# Candidate search by transverse speed of sound across crystals of space group Pm-3m

Using VASP with PBEsol, 10 crystals of space group Pm-3m are screened one at a time for a transverse speed of sound of 4.547 km/s, within 0.090 km/s. The table below lists the volume per atom of each candidate, taken from earlier calculations.

\begin{tabular}{lr}
\hline
candidate & volume per atom (Å³) \\
\hline
Ca4SeO3 & 17.136 \\
ZnFe3C & 10.353 \\
Cs3KH4 & 29.056 \\
CaCd3O4 & 13.148 \\
Sr3CaTe4 & 35.034 \\
Mn3GaN & 10.379 \\
Cr4CN3 & 8.251 \\
Ba4SeO3 & 25.205 \\
Ce3InO & 22.277 \\
TiCr3N4 & 8.744 \\
\hline
\end{tabular}

Within crystals of space group Pm-3m, the volume per atom and the transverse speed of sound have tended to move in opposite directions: those with a larger volume per atom mostly have a lower transverse speed of sound. This informs the choice. Run 1: Ba4SeO3, with 2.404 km/s. That is too low, so a crystal with a smaller volume per atom is next: Cr4CN3, with a volume per atom of 8.251 Å³. It gives 4.508 km/s. This is the crystal the search was looking for, so it ends here.